## The biaxial strain in the (010) plane that gives Zn2PdRu (Pmm2) a chosen mean nearest-neighbour distance

For Zn2PdRu (Pmm2), the aim is to locate the biaxial strain in the (010) plane at which the mean nearest-neighbour distance equals 2.5868 Å within 0.0004 Å. The runs below were done with LDA in GPAW 26.7.0. Calculations for this entry are available only at -0.5, 0, +0.5 and +1 %.

The first run, at 0 %, gives 2.5836 Å. The value is too low so far, and with a single data point the direction is not yet known. The second run, at +1 %, comes out at 2.5781 Å. Taking a straight line through the previous two runs, the target falls at about −0.58 %, and the closest setting that can be used, −0.5 %, produces 2.5866 Å. This meets the target of 2.5868 Å within the tolerance, and the search is complete.